This section looks at the lattice parameter a of ZnAu (CsCl type). We look for the pressure where it equals 3.0809 Å, within 0.0040 Å. All runs use PBEsol in VASP 6.6.1. The runs are limited to 0, 4, 8 and 12 GPa.

We start at 0 GPa. The result is 3.1292 Å. It is known that pressure usually shortens the lattice parameters. The current value is too high, so the next setting was 8 GPa. This run gave 3.0781 Å. This result is within the tolerance. The search took two runs in total.